The task is to find the pressure at which ThFe2 (cubic Laves) has a maximum atomic spin moment of 1.34 μB, to within 0.02 μB. Calculations with LDA, run in VASP, are used for this. The structures were not relaxed with the method used here but were obtained earlier with r2SCAN. Runs can be carried out at 0, 3, 6, 9 and 12 GPa, and at no other setting.

Starting at 0 GPa, the calculation gives 1.73 μB. An extreme setting was used first, and the value it produced is above the target. Because no setting lies further out, the search proceeds inward to 6 GPa, which gives 1.54 μB. A linear estimate gives about 12.3 GPa. The next run uses the nearest available setting, 12 GPa, and yields 1.35 μB. The target is reached within the tolerance after three runs, and the search ends here.